This search concerns Al5AsP4 (I-4): which strain along [001] under uniaxial stress brings its volume per atom to 20.825 Å³, within 0.020 Å³? Each run is a calculation with PBEsol in GPAW. Runs may be made at -2.4, -1.2, 0, +1.2 and +2.4 %. No other settings are possible.

A first run is made at +1.2 %. It gives 21.064 Å³. The value obtained is too high. Physically, stretching a crystal usually gives it more volume. The search accordingly proceeds to 0 %, with a result of 20.983 Å³. A linear estimate through the two latest runs gives about -2.3 %. The run at the nearest setting, -2.4 %, yields 20.825 Å³. Since this is within the tolerance, the search is closed, having taken three runs in total.